## Reaching a target Fermi velocity in NbAlRu2 (P4/mmm) by adjusting the strain along [100] under uniaxial stress

At what strain along [100] under uniaxial stress does the Fermi velocity of NbAlRu2 (P4/mmm) come to 4.365 ×10⁵ m/s, within 0.020 ×10⁵ m/s? Calculations with PBE in GPAW 26.7.0 answer this. The available settings are limited to -1.2, 0, +1.2 and +2.4 %.

At +1.2 %, the first calculation yields 4.214 ×10⁵ m/s.
That is too low, and a single run doesn't tell us which way to go, so a second run is made at +2.4 %. It gives 3.947 ×10⁵ m/s.
The last two runs, joined by a straight line, put the target at roughly +0.5 %. At 0 %, the closest setting to that, the result is 4.359 ×10⁵ m/s.
This lies within the tolerance around the target of 4.365 ×10⁵ m/s, and the search stops after three runs.

To close this part, the table below shows each of the runs in turn, in the order they were made.

```
strain (%)  mean Fermi velocity (×10⁵ m/s)
1.2                                  4.214
2.4                                  3.947
0                                    4.359
```